Screening of crystals that contain indium by formation energy

A crystal with a formation energy of −1.6500 eV/atom, to within 0.0600 eV/atom, is to be found among 16 crystals that contain indium. Each candidate is calculated in turn with PET-OMat-S+D3(BJ) in UPET 0.3.1. The candidates are listed below together with their known mean atomic mass.

```
candidate	structure	mean atomic mass (u)
YSc3InN5	I4mm	40.86
ScAlInN3	Imm2	38.13
Al3InAs2P2	Pm	50.94
Al2InAs2P	I-4m2	58.27
In5SbP4	R3m	81.98
GaIn5N6	P3m1	60.66
InAlSb2	P3m1	96.33
Al2InSbAs2	Imm2	73.40
Sc4InN5	C2/m	36.47
LaSc6InN8	C2/m	39.72
Ga4In4Sb4AsP3	P3m1	87.07
Sc2In2BN5	Cm	40.04
In4BiP3	P-43m	95.15
In4Sb4Te10SeS	P1	116.67
InAgSe2	I-42d	95.16
AlIn3Sb3P	R3m	95.96
```

A trend known from earlier results for crystals that contain indium was used: a higher mean atomic mass mostly goes with a higher formation energy. For the first candidate, InAgSe2, a value of −0.3583 eV/atom is found. The last value lies above the target. Moving to a lower mean atomic mass, ScAlInN3 (38.13 u) is calculated, and −1.0061 eV/atom is obtained. Since the value is too high, a candidate with a lower mean atomic mass is chosen. Sc4InN5 (36.47 u) gives −1.6659 eV/atom. The target of −1.6500 eV/atom is matched within the tolerance by this crystal, and the search was closed after three runs.